### Biaxial strain in the (001) plane and the minimum direct gap of Si (diamond)

At which biaxial strain in the (001) plane does the minimum direct gap of Si (diamond) reach 3.10 eV, within 0.01 eV? This is answered by calculations with G0W0@PBEsol in VASP 6.6.1. All calculations used structures previously relaxed with PBEsol. Calculations are available only at the following settings: -3, -2, -1 and 0 %.

A first calculation at 0 % gives 3.16 eV. An extreme setting was used first, and the value it produced is above the target. Because no setting lies further out, the search proceeds inward to -2 %, which gives 3.05 eV. From a linear estimate based on the last two runs, the target should be reached at roughly -1.1 %. The nearest available setting is -1 %, so the next run is made there. It gives 3.10 eV. This meets the target of 3.10 eV within the tolerance. The search is complete.